The task: among 10 crystals of three elements, find one with a minimum direct gap of 1.68 eV, give or take 0.10 eV. Each candidate is calculated separately with r2SCAN+D3(BJ), using the unnamed code. We start from the formation energy of the candidates, which earlier calculations provide:

```
candidate  structure  formation energy (eV/atom)
Al4Se3S         P3m1                       -0.87
Sc2Si2O7      P2_1/m                       -3.42
In8Se5S3        P3m1                       -0.70
LiTaO2      P6_3/mmc                       -2.63
Sc2ReO5         P4/n                       -2.92
Ca2Al2Se5      P-3m1                       -1.54
Hf3SnO8         Immm                       -3.31
AlGaO3            Cm                       -2.71
Mo2SeS3         P3m1                       -0.98
Li9Bi2Sb        Immm                       -0.69
```

Among crystals of three elements, a higher formation energy has mostly gone with a smaller minimum direct gap in earlier results, which tells us where to look.

Starting with Li9Bi2Sb, we get 0.98 eV. Since the result is too low, Mo2SeS3 comes next. Its formation energy of -0.98 eV/atom is lower. The calculation gives 1.00 eV. This is too low, so a crystal with a lower formation energy is chosen next: Ca2Al2Se5, with a formation energy of -1.54 eV/atom. It gives 1.38 eV. Being below the target, the result points to a lower formation energy. For AlGaO3 (formation energy -2.71 eV/atom), the calculation gave 4.20 eV. That's above the target. Next is LiTaO2, whose formation energy is higher at -2.63 eV/atom, and it gives 2.14 eV. At this point the exercise has a clear outcome. Following the rule, the wanted crystal should have a formation energy from -2.63 eV/atom to -1.54 eV/atom, but no untried candidate lies in that interval. Of the crystals we did compute, Ca2Al2Se5 came nearest, with 1.38 eV. In all, the search took five runs.